We determine the biaxial strain in the (001) plane at which the electronic permittivity of TaFeSb (half-Heusler) reaches 21.22 within 0.02, using PBEsol calculations in VASP 6.6.1. Calculations are available only at the following settings: -1, -0.5, 0, +0.5 and +1 %.

The search starts at +0.5 %, giving 21.10. This is below the target. A second run at 0 % establishes the direction and gives 20.99.

The linear estimate is +1.05 %. The nearest setting, +1 %, is calculated next and gives 21.23. This meets the target of 21.22 within tolerance, and the search stops.